Which of the crystals that contain aluminium reaches the wanted elastic constant C12?

This page follows a search among 11 crystals that contain aluminium for an elastic constant C12 of 31 GPa, within 5 GPa. Each candidate gets its own PBEsol calculation in CP2K 2026.2.

Previous calculations supply the formation energy for all candidates. We list them here.

| candidate | structure | formation energy (eV/atom) |
|---|---|---|
| SrAlSiH | P3m1 | −0.464 |
| AlIn3O6 | R3 | −1.904 |
| Al4PN3 | P-43m | −0.994 |
| LaAl2 | cubic Laves | −0.498 |
| SrAlGeH | P3m1 | −0.529 |
| HfAlTlBi2 | P-4m2 | 0.152 |
| Al2Pt | antifluorite | −0.869 |
| ScAl2 | cubic Laves | −0.499 |
| TiAlNi2 | Heusler | −0.630 |
| ScAlAs2 | P4/mmm | −0.746 |
| ScAlN2 | P4/mmm | −1.626 |

Earlier results for crystals that contain aluminium suggest a rule of thumb. If the formation energy is higher, the elastic constant C12 is mostly lower, and this steers the search. For AlIn3O6, the first candidate, we get 152 GPa. Since the value is too high, we try LaAl2, which has a higher formation energy (−0.498 eV/atom). It gives 31 GPa. This is the crystal we look for, and no further candidates are needed.